**Locating a desired density among crystals that contain oxygen**

To find a crystal among 12 crystals that contain oxygen with a density of 1.460 g/cm³ to within 0.300 g/cm³, sequential PBE calculations were carried out in the unnamed code. Each candidate is listed below together with its known mean atomic mass.

| candidate | structure | mean atomic mass (u) |
|---|---|---|
| SnPbO2 | P4mm | 89.5 |
| Be3CdO4 | P-4m2 | 25.4 |
| Al3BiO3 | P31m | 48.3 |
| Te2O | Pn-3m | 90.4 |
| ZnCd5O6 | Pmmm | 60.3 |
| Hf4O3 | P-42m | 108.9 |
| SiO | zinc blende | 22.0 |
| MgO | P6/mmm | 20.2 |
| CdSn2O3 | P6_3/mcm | 66.3 |
| Zn2O | CdI2 type | 48.9 |
| Sr2TlO2 | P-3m1 | 82.3 |
| HfO2 | P4/mmm | 70.2 |

Earlier results for crystals that contain oxygen showed that those with a higher mean atomic mass mostly had a higher density. This trend guided the choice of candidates. The first candidate was CdSn2O3, with a calculated density of 6.929 g/cm³. Since the value exceeded the target, the next candidate was chosen with a lower mean atomic mass. The calculation for MgO (20.2 u) yielded 1.666 g/cm³. This crystal was accordingly the one sought, and no further candidates were examined after two runs.